Which of 11 films that contain hafnium reaches a density of states near the Fermi level of 0.29 states/eV per atom, within 0.05 states/eV per atom? Each candidate is calculated in turn with PBEsol in VASP.

The following table gives, for each candidate, the mean nearest-neighbour distance obtained in earlier calculations.

```
candidate	crystal structure	film	mean nearest-neighbour distance (Å)
Hf3ZnGe2(101)	–	8 Å, Zn at the surface	2.68
ZrHfN2(010)	C2/m	8.0 Å	2.16
ZrHf2CN2(10-10)	P-3m1	11.2 Å	2.16
ZrHfZn(110)	I4mm	9.1 Å	2.81
Zr3Hf(0001)	P6_3/mmc	5.1 Å	2.91
Zr3Hf2(11-20)	–	8 Å, Hf at the surface	3.00
HfMnAu(001)	–	12 Å, Mn at the surface	2.77
HfTaCN(11-20)	R3m	4.7 Å	2.15
ZrHf3Ti2N6(100)	C2/m	9.4 Å	2.12
HfTi6Al(0001)	–	9 Å, Al at the surface	2.74
Hf3C2N(110)	I4/mmm	4.6 Å	2.19
```

The choice is guided by earlier results for films that contain hafnium, in which the density of states near the Fermi level is mostly higher where the mean nearest-neighbour distance is larger. The search starts with Zr3Hf2(11-20), which gives 1.22 states/eV per atom. Since the result is too high, Hf3C2N(110) is taken next, with its smaller mean nearest-neighbour distance of 2.19 Å. It gives 0.26 states/eV per atom. This crystal matches the target, and the search ends here.